Using SIESTA and PBEsol, the effective hole mass of 12 crystals that contain zinc is calculated one candidate at a time until a value of 1.021 mₑ within 0.040 mₑ is found. The geometries used here were obtained from an earlier relaxation with PBE. Values of band gap from earlier calculations are available for all candidates. They are given below.

| candidate | structure | band gap (eV) |
|---|---|---|
| Mg5ZnSe5S | Pm | 2.2 |
| ZnCd7TeSe3S4 | Pm | 0.5 |
| Sc2Zn2CdO6 | R3m | 1.3 |
| ScZnGaO4 | Imma | 2.5 |
| Sc2ZnO4 | spinel | 3.0 |
| ZnSnBi2O6 | Cm | 1.7 |
| CaZnCd2O4 | P3m1 | 0.6 |
| HfZnO3 | R3c | 3.5 |
| Zn7CdTeSe3S4 | Pm | 0.7 |
| Zn7HgSe4S4 | Pm | 1.1 |
| ZnCd4Te5 | Imm2 | 0.6 |
| ZnBeCd2Se4 | Pm | 0.9 |

Earlier results for crystals that contain zinc show that those with a larger band gap mostly have a larger effective hole mass. For crystals that contain zinc, this is used to guide the choice. The effective hole mass of ZnBeCd2Se4, taken first, comes out as 0.266 mₑ. A larger band gap is sought because the last value is too low. The candidate ScZnGaO4 (2.5 eV) is taken and gives 1.323 mₑ. From a straight line through the two most recent points, a band gap of about 2.0 eV is expected to meet the target. Among those left, Mg5ZnSe5S (2.2 eV) is nearest, and its result is 0.480 mₑ. No crystal was found. The band gap sought was narrowed to the range from 2.2 eV to 2.5 eV by the results and the guiding rule, and no untried candidate falls within it. The closest value, 1.323 mₑ, was recorded for ScZnGaO4.